In this exercise I search 9 crystals of space group Pmm2 for a Young's modulus of 372.48 GPa, within 10.00 GPa, calculating one candidate at a time with MACE-MPA-0 in MACE 0.3.16.

The table below lists the volume per atom of each candidate, taken from earlier calculations.

```
candidate,volume per atom (Å³)
In3Au3Sb2,26.253
Ag2AuSn,19.516
In3Cu4Sn,18.330
Nb7MoN8,10.890
Hf3Si2GeSn2O16,11.080
In3Cu3Sb2,22.933
KLaSn2O6,13.815
Co2AgSn,15.052
In3Ag3Sb2,26.569
```

To pick candidates, I rely on what earlier results show for crystals of space group Pmm2: those with a larger volume per atom mostly have a lower Young's modulus.

1. Starting with In3Ag3Sb2, I find 25.17 GPa.
2. Too low. The next candidate should have a smaller volume per atom, so I pick Nb7MoN8 (10.890 Å³), which gives 373.50 GPa.

So this crystal is the one I wanted, and I stop here.